Which of 12 crystals that contain zirconium has a bulk modulus of 145 GPa, within 9 GPa, was determined by calculating the bulk modulus of the candidates one by one with PET-OMat-S in UPET. For each candidate, the formation energy obtained in earlier calculations is summarized in the table below.

```json
[
  {"candidate": "ZrHf2CN2", "structure": "Imm2", "formation energy (eV/atom)": -1.5832},
  {"candidate": "ScZrInC", "structure": "P-6m2", "formation energy (eV/atom)": -0.6668},
  {"candidate": "SrZrPI", "structure": "R3m", "formation energy (eV/atom)": -1.0718},
  {"candidate": "ZrHfSi2", "structure": "Pmc2_1", "formation energy (eV/atom)": -0.8770},
  {"candidate": "Zr3HfC4", "structure": "Pm-3m", "formation energy (eV/atom)": -0.9364},
  {"candidate": "Zr2VCN2", "structure": "P3m1", "formation energy (eV/atom)": -1.2822},
  {"candidate": "ZrWN2", "structure": "Pmma", "formation energy (eV/atom)": -0.8156},
  {"candidate": "BaSc2Zr", "structure": "P-6m2", "formation energy (eV/atom)": 0.2732},
  {"candidate": "Zr2Ta2VN5", "structure": "P-6m2", "formation energy (eV/atom)": -1.2467},
  {"candidate": "ZrAg", "structure": "R-3m", "formation energy (eV/atom)": 0.0630},
  {"candidate": "Zr5HfN8", "structure": "R-3m", "formation energy (eV/atom)": -1.6269},
  {"candidate": "ZrIrSi2", "structure": "Pmn2_1", "formation energy (eV/atom)": -0.7277}
]
```

Candidates were selected with the help of earlier results for crystals that contain zirconium, which show that a higher formation energy mostly coincides with a lower bulk modulus.

For Zr2VCN2, the first candidate, the bulk modulus was calculated as 241 GPa. A crystal with a higher formation energy was required, since the result was too high. For ScZrInC, with -0.6668 eV/atom, the calculation yielded 88 GPa. Fitting a straight line to the last two results pointed to a formation energy of about -0.8961 eV/atom. Next was ZrHfSi2, with -0.8770 eV/atom, the nearest available. Result: 144 GPa. This crystal is therefore the one that was sought, and the search was ended.